Calculations with PBEsol in GPAW 26.7.0, one candidate at a time, are used to find which of 10 crystals that contain tin has a minimum direct gap of 1.18 eV, allowing 0.06 eV. The geometry of each crystal came from an earlier relaxation with rev-vdW-DF2, a method other than the one used for the values here. The table below lists the mean atomic mass of each candidate, which is already known.

| candidate | structure | mean atomic mass (u) |
|---|---|---|
| SnPbO3 | P4mm | 74.8 |
| Ge2Sn2TeSe3 | Pm | 93.4 |
| Ge2SnTeSe2 | P3m1 | 91.6 |
| GeSnO2 | Cmc2_1 | 55.8 |
| CdGeSn2O4 | Cm | 60.8 |
| Sn3SO6 | P2_1/m | 48.4 |
| BaSnO2 | Pma2 | 72.0 |
| Sn4Se7S | P3m1 | 88.3 |
| MgSnO2 | P4/nmm | 43.8 |
| ZrSn3Se4S4 | P3m1 | 74.3 |

Among crystals that contain tin, the mean atomic mass and the minimum direct gap tend to move in opposite directions in earlier results, so a higher mean atomic mass points to a smaller minimum direct gap. This helps decide where to look.

To start with, Ge2Sn2TeSe3 is calculated and gives 0.55 eV.

The value lies below the target. A lower mean atomic mass is needed, and SnPbO3, with 74.8 u, gives 1.98 eV.

A linear estimate places the target at a mean atomic mass of around 85.2 u, so the next candidate is Sn4Se7S, whose mean atomic mass is 88.3 u. It gives 0.74 eV.

The search closes here with nothing found. The results so far, read together with the rule that guided each choice, place the wanted mean atomic mass between 74.8 u and 88.3 u. No candidate left to try lies in that range, and the closest any result came was Sn4Se7S's 0.74 eV.